# Tuning the Debye temperature of C (diamond) by share of C replaced by Ge

To find out which share of C replaced by Ge brought the Debye temperature of C (diamond) to 860.15 K (within 80.00 K), I did a series of calculations in MACE with MACE-MPA-0. The calculations could only be run at 0, 25, 62.5, 75 and 100 %.

The starting point was 100 %, and the run there gave 331.66 K. The result from the first run, made at an end setting, was too low. Because no setting existed past that end, the search could only continue in one direction, and 62.5 % gave 445.38 K. The last step had gone the right way but not far enough, so the next run was at 25 %, further on. It gave 880.42 K. With that run inside the tolerance, the search was complete after three runs. Between the runs, an interpolation put the exact value of 860.15 K at around 26.7 %.